## Finding the strain along [11-20] under uniaxial stress at which HfTi3AlN3 (P-6m2) has the wanted uniaxial stress

At which strain along [11-20] under uniaxial stress does HfTi3AlN3 (P-6m2) reach a uniaxial stress of -2.92 GPa, within 0.60 GPa? We settle this with PET-OMat-S calculations done in UPET 0.3.1. The calculations can be done at -2, -1, +1 and +2 % and at no other settings.

The search begins at -2 %, with a result of -6.29 GPa. Our current value was too low. Physics helps here: more stretching needs more tensile stress. That fixes the side of the next setting, +1 %, and the run there gave 2.92 GPa. A linear estimate from the two most recent runs gives about -0.9 %. The nearest available setting is -1 %, which yields -3.04 GPa. This result is inside the tolerance, so the search is complete.